One candidate at a time, PBEsol runs in Quantum ESPRESSO look for a crystal among 11 crystals that contain gallium with an elastic constant C11 of 448.4 GPa, within 10.0 GPa.

Earlier calculations give the formation energy of each candidate:

| candidate | formation energy (eV/atom) |
|---|---|
| GaAlN2 (P-4m2) | −1.04 |
| Sc2AlGaN4 (R3m) | −1.38 |
| Al2GaN3 (I-4m2) | −1.18 |
| LaGaO3 (cubic perovskite) | −2.73 |
| Ga3InN4 (P-43m) | −0.42 |
| AlGa2Sb2P (I-4m2) | −0.15 |
| GaF3 (R-3c) | −2.67 |
| Ga3InSb4 (P-43m) | −0.10 |
| CaGaGeH (P3m1) | −0.49 |
| ScAl2Ga3N6 (P-4m2) | −1.04 |
| LiGa (Fd-3m) | −0.34 |

Among crystals that contain gallium, those whose formation energy is higher have mostly shown a lower elastic constant C11 in earlier results. The search uses this as a guide. The first candidate, GaAlN2, gives 382.1 GPa. Since the result falls short of the target, the next candidate is chosen with a lower formation energy. This is Sc2AlGaN4, with a formation energy of −1.38 eV/atom, and its calculation yields 449.9 GPa. This crystal is the one the search was looking for.